The target was a density of 5.02 g/cm³, within 0.02 g/cm³, for AlGa5PN5 (P3m1), to be reached by choosing the biaxial strain in the (0001) plane. The calculations were done with PBE+D3 in CP2K 2026.2. The calculations could be set up only at the following settings: 0, +1.5, +3 and +4.5 %.

The first run, at 0 %, gave 5.15 g/cm³. The last value was too high. The next setting, +3 %, was taken from the side indicated by the fact that stretching a crystal usually lowers its density, and the run gave 4.93 g/cm³.

A linear estimate from the last two runs put the target at about +1.8 %, so the next run was at +1.5 %, the closest setting available. It gave 5.03 g/cm³. Since this lay within the tolerance, the search was complete.

The table below gives the full list of runs described above, ordered as they were made.

| strain (%) | density (g/cm³) |
|---|---|
| 0 | 5.15 |
| 3 | 4.93 |
| 1.5 | 5.03 |